A screen of crystals of space group P2/m for a given effective hole mass

The aim is to find, among 11 crystals of space group P2/m, one with an effective hole mass of 0.406 mₑ (tolerance 0.007 mₑ). Candidates are calculated one by one using PBEsol in Quantum ESPRESSO.

The candidates and their minimum direct gaps, as obtained in earlier calculations, are as follows:

```json
[
  {"candidate": "YAl5N6", "minimum direct gap (eV)": 1.845},
  {"candidate": "La4S3O3", "minimum direct gap (eV)": 1.225},
  {"candidate": "Li4YNbN4", "minimum direct gap (eV)": 1.012},
  {"candidate": "YAl2GaN4", "minimum direct gap (eV)": 1.379},
  {"candidate": "Zn2GaAgO4", "minimum direct gap (eV)": 0.940},
  {"candidate": "YSc4InN6", "minimum direct gap (eV)": 0.440},
  {"candidate": "Li4ScNbN4", "minimum direct gap (eV)": 1.003},
  {"candidate": "ScAlN2", "minimum direct gap (eV)": 0.606},
  {"candidate": "LaScO3", "minimum direct gap (eV)": 3.063},
  {"candidate": "ScGaN2", "minimum direct gap (eV)": 1.088},
  {"candidate": "Li4LaNbN4", "minimum direct gap (eV)": 0.931}
]
```

Earlier results for crystals of space group P2/m show that those with a larger minimum direct gap mostly have a larger effective hole mass, and this guided the choice of candidates.

The first candidate is La4S3O3, with an effective hole mass of 0.609 mₑ. As the result exceeds the target, the next candidate has a smaller minimum direct gap. Li4LaNbN4 (0.931 eV) yields 0.488 mₑ. On a linear estimate the target corresponds to a minimum direct gap of about 0.732 eV. Among those left, ScAlN2 lies closest with 0.606 eV. Its result is 0.433 mₑ. Draw a straight line through the last two results. It reaches the target near a minimum direct gap of 0.446 eV. The closest remaining candidate is YSc4InN6 (0.440 eV), and it gives 0.409 mₑ. The search ends with this crystal, whose result is within the tolerance.